The volume per atom of HfO2 (I4_1/amd) should come to 13.830 Å³, within 0.020 Å³. I searched for the biaxial strain in the (001) plane that does this, using PBE in CP2K 2026.2. The calculations can only be done at -3, -2, -1 and 0 %, so those are the values to pick from.

The first run, at 0 %, gave 13.951 Å³. So far the value is too high. Since stretching a crystal usually gives it more volume, the next setting should be −1 %. It gives 13.842 Å³. This lies within the tolerance of the target. The search took two runs.